We wanted to find the shear strain between [11-20] and [0001] at which the mean nearest-neighbour distance of Nb5C6 (P6_3/mcm) came to 2.176 Å, within 0.002 Å, and answered this with PBEsol calculations in VASP 6.6.1. The available settings were 0, +1.8, +3.6 and +5.4 %, and no calculations were made between or beyond them.

A first run was made at 0 %. It gave 2.193 Å. With the first run at the end of the available range and its result too high, every remaining candidate lay on one side. We took +3.6 % next and obtained 2.159 Å.

According to a straight line through the two latest points, the target lay near +1.8 %. A run at +1.8 %, as close to this as possible, gave 2.175 Å. The value was within the tolerance of the target, which ended the search.

The runs, in the order in which they were made, were as follows.

| strain (%) | mean nearest-neighbour distance (Å) |
|---|---|
| 0 | 2.193 |
| 3.6 | 2.159 |
| 1.8 | 2.175 |